In search of the right isotropic strain: the width of the top valence band of MgS (rock salt)

My question here is simple: what isotropic strain brings the width of the top valence band of MgS (rock salt) to 2.23 eV, give or take 0.01 eV? To find out, I ran r2SCAN calculations in the unnamed plane-wave code. The settings available to me were limited to 0, +1.5, +2 and +2.5 %.

I started at 0 % and got 2.34 eV. At the edge of the available range, the first setting gives a value above the target. The search is thus restricted to one side. Setting +1.5 % is tried next and yields 2.22 eV. Since this is within the tolerance, there was no need for another run.